**Biaxial strain in the (001) plane as a route to a target mean nearest-neighbour distance in KNiF3 (cubic perovskite)**

The aim is to find the biaxial strain in the (001) plane at which KNiF3 (cubic perovskite) has a mean nearest-neighbour distance of 2.139 Å, within 0.003 Å. Each run is an r2SCAN calculation in the unnamed code. The available settings are -3, -1.5, 0, +1.5 and +3 %, and no others can be run.

The search starts at 0 %. The result is 2.163 Å.

The current result is too high, and stretching a crystal usually moves its atoms apart. The search therefore continues with −1.5 %, which gives 2.141 Å.

This is within the tolerance. The search is complete.